Calculations with VASP 6.6.1, using PBE, are employed to determine the share of P replaced by As at which the volume per atom of MnCoP (P-62m) equals 12.83 Å³ to within 0.08 Å³. Calculations are, however, available only at 0, 33.3, 66.7 and 100 %, so the answer must be drawn from these settings alone.

The calculation at 0 % returns 11.29 Å³. 33.3 % is taken next, because the first run, made at the outermost setting, returned a value that was too low and so left only one direction open. The value at 33.3 % is 11.88 Å³.

A linear estimate from the last two points places the target near 87 %, so the next run is at 100 %, the closest setting available. It gives 12.87 Å³. The target of 12.83 Å³ is thereby met to within the tolerance, and the search stops here.